# Which of the films that contain oxygen has the wanted electron affinity?

The goal here is to find, among 11 films that contain oxygen, a crystal with an electron affinity of 2.5 eV, within 0.1 eV. Each candidate is calculated separately with optB88-vdW in SIESTA. Note the two steps: the structures were relaxed with r2SCAN, and the properties were calculated afterwards with a different method.

Earlier calculations give the band gap for every candidate, as shown in the following table.

\begin{tabular}{lrrr}
\hline
candidate & crystal structure & film & band gap (eV) \\
\hline
Sr2TiSnO6(100) & P4/mbm & 11.3 Å & 2.31 \\
YClO(100) & P4/nmm & 9.7 Å & 4.43 \\
MgHf2O5(001) & Cmcm & 10.4 Å & 3.81 \\
Al4CO4(110) & Cmc2\_1 & 9.6 Å & 0.17 \\
TaNO(001) & C2/m & 19.2 Å & 1.74 \\
NbNiO4(001) & P2/c & 9.9 Å & 0.29 \\
Ba2MgSO6(110) & Fm-3m & 5.5 Å & 1.48 \\
LaZnSbO(100) & P4/nmm & 6.3 Å & 0.28 \\
Y2O3(0001) & P-3m1 & 5.8 Å & 3.96 \\
MgZnO2(010) & Pmc2\_1 & 5.6 Å & 2.24 \\
TaInO4(001) & P2/c & 5.2 Å & 2.66 \\
\hline
\end{tabular}

For films that contain oxygen, a larger band gap has mostly gone together with a smaller electron affinity in earlier results, and this helps us decide which candidate to try.

For NbNiO4(001), the first candidate, the calculated electron affinity is 6.9 eV. Too high. The next choice is Y2O3(0001), with a larger band gap of 3.96 eV, and it yields 2.5 eV. This crystal is the one we were looking for, so the search ends after two runs.